## Searching crystals of space group Cm for a crystal with a chosen shear modulus

This search aims to find which of 12 crystals of space group Cm reaches a shear modulus of 39.69 GPa, to within 4.00 GPa. The calculations use PET-OMAD-S+D3(BJ) in UPET, one crystal after another.

For every candidate, the formation energy is known from previous calculations, as the following table shows.

| candidate | formation energy (eV/atom) |
|---|---|
| Sc5GaIn2N8 | −1.376 |
| AlGaInAs3 | −0.243 |
| Al3GaIn2As3P3 | −0.304 |
| Sc2AlGaN4 | −1.485 |
| AlGaInSb3 | −0.023 |
| AlGaInP3 | −0.328 |
| ScAl4GaN6 | −1.413 |
| AlGaInN3 | −0.739 |
| Al3GaB2N6 | −1.149 |
| YSc3InN5 | −1.693 |
| W3MoSe2S6 | −0.933 |
| AlGa7As5P3 | −0.314 |

The choice is guided by a trend seen in earlier results for crystals of space group Cm: those with a higher formation energy mostly have a lower shear modulus.

The search starts with Al3GaIn2As3P3, which gives 33.80 GPa. Since the value is below the target, the search moves to a crystal with a lower formation energy, namely AlGaInP3 (−0.328 eV/atom), which gives 37.20 GPa. This result is close enough to the target of 39.69 GPa, which makes this crystal the one sought.